**Adjusting biaxial strain in the (001) plane to reach a set density for Ge3SnSe4 (C2/m)**

The density of Ge3SnSe4 (C2/m) is to be brought to 5.738 g/cm³ (tolerance 0.008 g/cm³) by varying the biaxial strain in the (001) plane. Each run uses r2SCAN in GPAW 26.7.0. Settings that can be run are limited to -1, -0.5, 0, +0.5 and +1 %.

Initial setting 0 %. Result: 5.779 g/cm³. With the value too high, +1 % is taken next, since stretching a crystal usually lowers its density. Obtained: 5.705 g/cm³. A linear estimate gives about +0.55 %. Run at +0.5 %, nearest possible: 5.742 g/cm³. That meets the target 5.738 g/cm³ within tolerance. Search stopped after three runs.